## Finding the pressure that gives Sc3In2N5 (R-3m) the wanted lattice parameter a

Question: which pressure brings the lattice parameter a of Sc3In2N5 (R-3m) to 3.1969 Å, within 0.0020 Å? We use PBEsol calculations in VASP to find out. The available settings are 0, 2, 4 and 8 GPa. No other values can be used.

First we calculate at 2 GPa. This gives 3.2236 Å. The value so far is too high. Since pressure usually shortens the lattice parameters, we move to 4 GPa. It gives 3.2139 Å. We draw a straight line through the last two results. It meets the target at about 7.5 GPa. We run at 8 GPa, the closest setting we have, and get 3.1957 Å. This is within the tolerance, so the search ends.